## Screening crystals that contain hafnium for a target minimum direct gap

The question is which of 10 crystals that contain hafnium reaches a minimum direct gap of 2.311 eV, with a tolerance of 0.090 eV. Candidates are calculated individually with PBEsol in the unnamed code.

Earlier calculations give the formation energy for every candidate, as shown in the following table.

```
candidate            formation energy (eV/atom)
ZrHf3O8 (Amm2)                            -3.51
HfWO5 (I4mm)                              -2.59
HfTiO4 (P4/mmm)                           -3.15
Ba3Hf2SnO9 (P4/mmm)                       -3.06
HfZnCu2Se4 (I-4)                          -0.57
HfTi3O8 (C222)                            -3.22
Zr2HfO6 (P-3m1)                           -3.48
HfTi3S8 (Cm)                              -1.27
KScHf2O6 (I-42m)                          -3.15
MgHfTiO5 (Amm2)                           -3.18
```

The candidates are crystals that contain hafnium. For such crystals that contain hafnium, earlier results link a higher formation energy with a smaller minimum direct gap in most cases. The choice relies on this link. For the first candidate, ZrHf3O8, the minimum direct gap comes out as 4.448 eV. The value exceeds the target, so the search moves to a higher formation energy. HfTi3S8, at -1.27 eV/atom, gives 0.648 eV. Fitting a straight line to the last two points gives a target formation energy near -2.25 eV/atom. HfWO5, with -2.59 eV/atom, is the nearest candidate left and gives 1.526 eV. Below target. Next is HfTi3O8, chosen for its lower formation energy (-3.22 eV/atom), with the result 2.280 eV. The value falls inside the tolerance. This is the crystal the search was for.